### Selection of a crystal by mean nearest-neighbour distance from crystals that contain aluminium

The aim is to find, among 10 crystals that contain aluminium, one with a mean nearest-neighbour distance of 2.3653 Å, within 0.0300 Å. Candidates are calculated one after the other with PBEsol in VASP 6.6.1. Known beforehand for all candidates is the mean atomic mass, given here:

| candidate | structure | mean atomic mass (u) |
|---|---|---|
| TaNbAl2O8 | Imm2 | 38 |
| AlAg | Pmmn | 67 |
| KAl2TlF8 | Cmmm | 37 |
| Al4AgAu3O8 | Imm2 | 58 |
| TiTaAl2 | I4/mmm | 71 |
| Al2In | P-3m1 | 56 |
| Y3Al3Ga2N8 | Cm | 37 |
| Al6Ga4In2As3P9 | P1 | 49 |
| Y2Al3N5 | Immm | 33 |
| ZnAl4CdO8 | F-43m | 30 |

The choice of the next candidate follows a trend from earlier results for crystals that contain aluminium: where the mean atomic mass is higher, the mean nearest-neighbour distance is mostly larger as well.

The search starts with ZnAl4CdO8, which gives 1.9400 Å.

The result falls short of the target. Next comes Al6Ga4In2As3P9, whose mean atomic mass is higher at 49 u. Result: 2.3852 Å.

The search ends with this crystal.